The search looks for the biaxial strain in the (0001) plane that brings the density of W2TeSe3 (P3m1) to 9.305 g/cm³ within 0.040 g/cm³, using optB88-vdW calculations in CP2K. Calculations can be run at -3, -1.5, 0, +1.5 and +3 % and at no other settings.

Starting at 0 %, the result is 8.888 g/cm³. The current value is too low. Since stretching a crystal usually lowers its density, the next run uses −1.5 %, which gives 9.094 g/cm³. From a straight line through the last two results, the target lies near −3.0 %. At −3 %, the closest available setting, the result is 9.305 g/cm³. This is within the tolerance, so the search ends.

All runs from the steps above are collected here in the order of execution.

\begin{tabular}{lr}
\hline
strain (\%) & density (g/cm³) \\
\hline
0 & 8.888 \\
-1.5 & 9.094 \\
-3 & 9.305 \\
\hline
\end{tabular}